This section determines the pressure at which ZrSiC2 (Cm) attains a lattice parameter c of 5.545 Å, with a tolerance of 0.003 Å. All runs use PBE in GPAW. The settings open to calculation are 0, 1.5, 3 and 6 GPa.

At 0 GPa, the calculation yields 5.560 Å.

At this stage the value is too high. Because pressure usually shortens the lattice parameters, the search moves to 3 GPa. The result is 5.528 Å.

The last two runs define a straight line. It meets the target at roughly 1.4 GPa, so the next run is at 1.5 GPa. The value is 5.544 Å.

The tolerance is satisfied. The search therefore ends.